Finding the share of Si replaced by Ge that sets the lattice parameter c of Si2N2O (Cmc2_1)

Question: at which share of Si replaced by Ge does the lattice parameter c of Si2N2O (Cmc2_1) reach 5.060 Å, within 0.010 Å? We answer this with PBEsol calculations in the unnamed code. The list of possible settings is fixed: 0, 25, 50, 75 and 100 %. Runs at other settings are not possible.

The first run, at 50 %, gives 4.987 Å.

The result lies below the target. A second run at 100 % should show the direction. It gives 5.128 Å.

A linear estimate from the last two points puts the target near 76 %. We run 75 %, the closest setting. It gives 5.058 Å.

The result falls within the tolerance. The search is done, with three runs in total.